### Finding the pressure that gives AlB3PN3 (Pmm2) a chosen lattice parameter b

At what pressure does the lattice parameter b of AlB3PN3 (Pmm2) come to 6.32 Å, within 0.03 Å? I answered this with PBE+D3(BJ) calculations in ABINIT. It should be said that runs could only be carried out at 0, 1.5, 3 and 4.5 GPa, and no intermediate settings were considered.

The first run, at 0 GPa, gives 6.57 Å. It is known that pressure usually shortens the lattice parameters. As the result up to this point was too high, this pointed towards 3 GPa, which gave 6.14 Å. A linear estimate from the last two runs puts the target at roughly 1.7 GPa, so the next run was at 1.5 GPa, the closest setting available. It gives 6.32 Å. This is within the tolerance, so the search ended here.

The following table brings together all of the runs, listed in the order they were completed.

\begin{tabular}{lr}
\hline
pressure (GPa) & b (Å) \\
\hline
0 & 6.57 \\
3 & 6.14 \\
1.5 & 6.32 \\
\hline
\end{tabular}